## Tuning the lattice parameter a of Ca2SbPO6 (Fm-3m) by pressure

Aim: find the pressure at which Ca2SbPO6 (Fm-3m) has a lattice parameter a of 7.728 Å, within 0.009 Å. The runs use PBE in CP2K. For reference, the available settings are 0, 4, 8 and 12 GPa, and no others.

Starting at 0 GPa, the result is 7.912 Å. 8 GPa was chosen next because pressure usually shortens the lattice parameters and the last value was too high. It comes out at 7.785 Å. A straight line through the last two runs reaches the target at about 11.6 GPa. The nearest setting available is 12 GPa, which gives 7.731 Å. That is within the tolerance of the target, so the search stops here after three runs.